**Adjusting the strain normal to the plane of Fe2Co3Ni3 (P4mm) by varying the biaxial strain in the (001) plane**

To determine the biaxial strain in the (001) plane at which Fe2Co3Ni3 (P4mm) attains a strain normal to the plane of 3.6 %, within 0.4 %, a series of MACE-MPA-0 calculations was carried out in MACE 0.3.16. Only the settings -3, -1.5, +1.5 and +3 % can be examined, as the runs are restricted to these values.

The search begins at +1.5 %, where the value is -1.8 %.

Because a crystal that is stretched in a plane usually gets thinner across it, a result that is too low points to the side of the range where -3 % lies, and the run at that setting gave 3.4 %.

This lies within the tolerance, and the search ended there.